**Search over strain along [001] under uniaxial stress for the wanted transverse strain of TiVCN (P4/mmm)**

The question for TiVCN (P4/mmm) is at which strain along [001] under uniaxial stress its transverse strain reaches 0.5 %, within 0.1 %. We are answering it with GFN1-xTB calculations in tblite. For now, the set of settings we can run is limited to -2, -1, +1 and +2 %.

First up is the run at +2 %, which gives −0.5 %. So far the result is too low. Since a crystal that is stretched in one direction usually shrinks across it, we moved to −1 % next, and that gave 0.2 %. From the last two points, a straight line hits the target at roughly −2.3 %. The closest setting on offer is −2 %, with a result of 0.5 %. This is close enough to the target of 0.5 %, and we stop after three runs.